Search among 16 crystals that contain selenium for a density of 4.3 g/cm³, tolerance 0.2 g/cm³. Each candidate run separately with LDA in VASP 6.6.1. Candidates and their mean atomic mass, known in advance:

```
candidate              mean atomic mass (u)
La2ScFeSe6 (P4/mmm)                      85
Ge3Te2Se (P-3m1)                         92
Cd4Te3Se (P-43m)                        114
AlTlSe2 (I4/mcm)                         97
MgCdSeS (R3m)                            62
ZnCu2SiSe4 (I-4)                         67
TaSe2 (Pa-3)                            113
PtSnSe2S2 (Pm)                           89
Cu2ZnSnSe4 (I-4)                         78
Na2SeO (P6_3mc)                          35
YInAg2Se4 (I-4)                          92
ZnCr2Se4 (spinel)                        69
Sn2Pb2Te2SeS (P4/mmm)                   127
GeBiSbSe4 (R3m)                         103
Li4Fe4TeSe3S4 (P3m1)                     46
Pb3SeS2 (P-3m1)                         127
```

Among crystals that contain selenium, earlier results link a higher mean atomic mass to a higher density in most cases. The choice follows this.

1. Began with Ge3Te2Se, which gives 6.4 g/cm³.
2. The value is too high. With a lower mean atomic mass of 46 u, Li4Fe4TeSe3S4 is next and gives 4.4 g/cm³.

That matches the target of 4.3 g/cm³. This is the crystal we looked for.